Calculations at the HSE06@PBE level in GPAW 26.7.0 are used here to find at which strain along [100] under uniaxial stress the band gap of Ta3N5 (Cmcm) equals 2.449 eV, within 0.010 eV. All structures come from an earlier relaxation with r2SCAN. The available settings are -3, -1.5, 0, +1.5 and +3 %, and runs at settings in between are not possible.

Starting at -1.5 %, the calculation gives 2.539 eV. As the value is above the target and the direction is not yet known, a run at 0 % follows. The result is 2.453 eV. Here the result falls within the tolerance around the target 2.449 eV, and the search ends.